At which share of S replaced by Se does the density of Rb4MoS4 (P-43m) attain 3.180 g/cm³, within a tolerance of 0.030 g/cm³? This question is addressed by PET-OMat-S calculations in UPET. Calculations could be carried out only at 0, 25, 50, 75 and 100 %.

A first calculation is made at 75 %, giving 3.482 g/cm³. The first value is above the target, and a single point cannot show the trend. A run at 25 % therefore follows, giving 3.194 g/cm³. With this result inside the tolerance, the search is complete after two runs in total.